Calculations with MACE-MPA-0 in MACE 0.3.16 are used to find, among 10 crystals that contain lead, a crystal with a bulk modulus of 129.8 GPa, within 3.0 GPa. The candidates are treated one at a time.

The formation energy of each candidate is known from earlier calculations and is listed in the following table.

```
candidate  structure  formation energy (eV/atom)
TiNbPb2O6       Pmm2                     -2.2728
RbLaPb2O6     P4/mmm                     -1.7245
GePbB2O6         R-3                     -2.1030
Si11Pb          P3m1                      0.1166
BaSn2PbO6      Fm-3m                     -1.9237
SnPb3C4         P3m1                      1.2536
Li6PtPb2       P-62m                     -0.3201
Cd2PbS3        P-3m1                     -0.5102
SrAl2PbO6     P4/mmm                     -2.3729
Pb6SeS5        P-3m1                     -0.5474
```

In selecting candidates, use is made of the observation, based on earlier results for crystals that contain lead, that a higher formation energy is mostly associated with a lower bulk modulus. For SnPb3C4, the first crystal considered, the bulk modulus comes out as 87.2 GPa. The result is below the target, which points to a crystal with a lower formation energy. For Li6PtPb2, with a formation energy of -0.3201 eV/atom, the value obtained is 29.7 GPa. This departs from the rule of thumb: the result for Li6PtPb2 lies further from the target, so factors other than the formation energy must also play a part. Since the result falls short of the target, the next candidate is chosen with a lower formation energy. This is SrAl2PbO6, with a formation energy of -2.3729 eV/atom, and its calculation yields 128.9 GPa. As this value is within the tolerance of the target, the search is concluded, and this crystal is the one sought.